The question is this. Which of 9 crystals of space group R-3 has a basal-plane thermal expansion coefficient at 300 K of 9 ×10⁻⁶/K, within 1 ×10⁻⁶/K? The basal-plane thermal expansion coefficient at 300 K is calculated for one candidate at a time, with PET-OMAD-S in UPET. We begin with known results. Earlier calculations provide the shear modulus of each candidate, as listed below.

| candidate | shear modulus (GPa) |
|---|---|
| CaMgGe2O6 | 65.56 |
| ZnSiO3 | 69.87 |
| CaMgSi2O6 | 88.41 |
| MgGeO3 | 94.98 |
| MgSiO3 | 124.72 |
| LiNbO3 | 36.84 |
| GaInF6 | 28.38 |
| AlInF6 | 36.11 |
| AlGaF6 | 50.78 |

Earlier results for crystals of space group R-3 show a pattern. Those with a higher shear modulus mostly have a smaller basal-plane thermal expansion coefficient at 300 K. This guides the choice of candidates.

The first candidate is GaInF6. Its basal-plane thermal expansion coefficient at 300 K comes out as 39 ×10⁻⁶/K. The result lies above the target. We therefore turn to a crystal with a higher shear modulus: MgGeO3, at 94.98 GPa. Its value is 7 ×10⁻⁶/K. A straight line through the two latest results suggests a shear modulus of about 90.82 GPa. Since CaMgSi2O6 lies nearest, at 88.41 GPa, it is calculated next. The value is 9 ×10⁻⁶/K. This is the crystal we were looking for.